Among 12 single layers that contain sulfur, we look for one whose electron affinity comes to 4.49 eV within 0.07 eV, calculating the electron affinity with LAK in VASP for one candidate after another. The table below gives the mean nearest-neighbour distance of every candidate, taken from earlier calculations.

```
candidate	mean nearest-neighbour distance (Å)
HfS2	2.56
AlS	2.31
Hf2TiSe3S3	2.53
Zr2TiSe3S3	2.54
WS2	2.42
InS	2.55
Zr2SeS3	2.60
Pt2SnSe4S2	2.49
Sc2Ge2S5	2.63
PtSeS	2.44
Sc2Pb2S5	2.74
GaS	2.36
```

Previous calculations on single layers that contain sulfur indicate that the electron affinity is mostly larger where the mean nearest-neighbour distance is larger. This relation, limited to single layers that contain sulfur, is used to choose the next candidate.

The first candidate is Hf2TiSe3S3, whose electron affinity comes out as 5.23 eV. Being too high, this points towards a smaller mean nearest-neighbour distance. The candidate WS2, with a mean nearest-neighbour distance of 2.42 Å, gives 4.03 eV. A straight line through the last two results puts the target at a mean nearest-neighbour distance of about 2.46 Å. Of the candidates left, PtSeS comes nearest, with 2.44 Å, and it gives 4.53 eV. This is the crystal that was sought, and the search ends here.